Working out the number of layers needed for a given electron affinity in WMoSe4 (Pmmn)

We used GPAW with PBE+D3(BJ) to work out which number of layers gave WMoSe4 (Pmmn) an electron affinity of 3.92 eV, allowing 0.02 eV either way. Only the settings 1, 2, 3 and 5 layers are admissible for the calculations.

The first run, at 1 layer, gave 3.67 eV. That first run, at the outermost setting, gave a value that was too low. Nothing lay past it, so we went the other way to 2 layers, and the result was 3.85 eV. The direction was right, but we had not gone far enough. We continued to 5 layers, which came out at 4.00 eV. With the target caught between the runs at 2 layers and 5 layers, the next step was 3 layers, between them. The result was 3.93 eV. This result was close enough to the target of 3.92 eV, and the search ended after four runs.